**Search over biaxial strain in the (001) plane for a target density in CdSe (zinc blende)**

Sought here is the biaxial strain in the (001) plane that gives CdSe (zinc blende) a density of 5.674 g/cm³ within 0.005 g/cm³. The values come from PBEsol in ABINIT. Runs are possible only at -1.6, -0.8, 0, +0.8 and +1.6 %.

At +1.6 %, the first run gives 5.603 g/cm³. It is known that stretching a crystal usually lowers its density. With the current value too low, that points to 0 %, and the run there gives 5.647 g/cm³.

From the last two results, a straight line suggests roughly −0.98 %. The nearest choice is −0.8 %, which gives 5.673 g/cm³. The target of 5.674 g/cm³ is met within the tolerance, and the search is complete after three runs.